Which of 12 films that contain indium has an ionisation energy of 4.2 eV, within 0.1 eV? The ionisation energy is calculated for one candidate at a time with PBEsol in VASP. The mean nearest-neighbour distance of each candidate is known from earlier calculations. The table lists it.

| candidate | crystal structure | film | mean nearest-neighbour distance (Å) |
|---|---|---|---|
| In3Sb2P(010) | Imm2 | 13.4 Å | 2.642 |
| YScInN3(100) | C2/m | 9.8 Å | 2.150 |
| ScZnInO4(11-20) | R3m | 3.4 Å | 1.960 |
| Al2InSb3(11-20) | P3m1 | 8.9 Å | 2.687 |
| Al3InAs4(010) | Cm | 8.2 Å | 2.463 |
| InBi(110) | zinc blende | 9.5 Å | 2.899 |
| In5As4P(11-20) | R3m | 8.6 Å | 2.593 |
| Ga2InAs2P(11-20) | P3m1 | 8.1 Å | 2.419 |
| Ga2In2SbAs3(11-20) | R3m | 6.4 Å | 2.538 |
| In5Sb3P2(110) | – | 12 Å, P at the surface | 2.680 |
| ScGa2InO6(10-10) | P-3m1 | 11.5 Å | 1.962 |
| InTlSe2(101) | I4/mcm | 5.2 Å | 2.755 |

Earlier results for films that contain indium show that a larger mean nearest-neighbour distance mostly goes with a lower ionisation energy. This guides the choice among the candidates.

1. The search starts with In3Sb2P(010). The result is 4.6 eV.
2. This is above the target. A candidate with a larger mean nearest-neighbour distance is needed, and InTlSe2(101) (2.755 Å) is chosen. It gives 4.7 eV.
3. Against the rule of thumb, InTlSe2(101) moved the result further from the target. The mean nearest-neighbour distance alone does not settle it. The search continues. To bring the value down, InBi(110) (mean nearest-neighbour distance 2.899 Å, so larger) is tried: 4.2 eV.

This is the crystal that was sought. The search ends.